Pressure as a means of setting the density of states near the Fermi level of Sc (hcp)

The aim is to find the pressure at which Sc (hcp) has a density of states near the Fermi level of 1.97 states/eV per atom, to within 0.01 states/eV per atom. Calculations were carried out with PBE in SIESTA 5.4.2. Runs can be carried out at 0, 1.5, 3 and 6 GPa and at no other settings.

A first calculation at 0 GPa gives a value of 1.99 states/eV per atom. The value from the first run, taken at an end of the range, was too high. Since the search cannot go further in that direction, it proceeds to 1.5 GPa, where the value is 1.93 states/eV per atom. Between the adjacent settings 0 GPa and 1.5 GPa, the results bracket the target of 1.97 states/eV per atom, yet both lie outside the tolerance. The best available choice is therefore 0 GPa, which gives 1.99 states/eV per atom. By linear interpolation, the target corresponds to about 0.5 GPa.